# Which of the crystals that contain germanium has the wanted maximum zone-centre phonon frequency without LO shift

This entry records a search among 13 crystals that contain germanium for a maximum zone-centre phonon frequency without LO shift of 336.73 cm⁻¹, within 20.00 cm⁻¹. I run PBE in GPAW 26.7.0 for one candidate at a time.

The mean atomic mass is already known for every candidate and is listed below.

| candidate | structure | mean atomic mass (u) |
|---|---|---|
| SiGe2C | Pmm2 | 46.3 |
| Si5Ge | P3m1 | 35.5 |
| BaGeF6 | R-3m | 40.5 |
| PdIrGe | P4/nmm | 123.8 |
| Ge3C | C2/m | 57.5 |
| GeSn2Pb | Pmm2 | 129.3 |
| NbGe2 | I4/mmm | 79.4 |
| SiGe2Sn | Pmm2 | 73.0 |
| Ti3Pt3SiGe2 | P3m1 | 100.2 |
| MgGeO3 | C2/m | 29.0 |
| Ti2SiGe | Pmmm | 49.1 |
| Mg2AgGe | F-43m | 57.3 |
| GeSnSe2 | Cm | 87.3 |

Among crystals that contain germanium, a higher mean atomic mass has mostly gone with a lower maximum zone-centre phonon frequency without LO shift in earlier results, so I let that guide which candidate to try.

1. I start with Ge3C, which gives 885.17 cm⁻¹.
2. The result is too high. Next is PdIrGe, whose mean atomic mass is higher at 123.8 u, and it gives 271.46 cm⁻¹.
3. That is too low, so I take a crystal with a lower mean atomic mass: Ti3Pt3SiGe2, with 100.2 u. It gives 310.37 cm⁻¹.
4. The last two results define a straight line that reaches the target at a mean atomic mass of about 84.2 u. Of the candidates not yet calculated, GeSnSe2 (87.3 u) is closest, and its result is 167.75 cm⁻¹.
5. Against the rule of thumb, GeSnSe2 takes the value further from the target. So the mean atomic mass is not the only factor, and the search continues. To bring the value up I go to a lower mean atomic mass: SiGe2Sn at 73.0 u gives 336.62 cm⁻¹.

This crystal meets the target within the tolerance, and I stopped after five runs.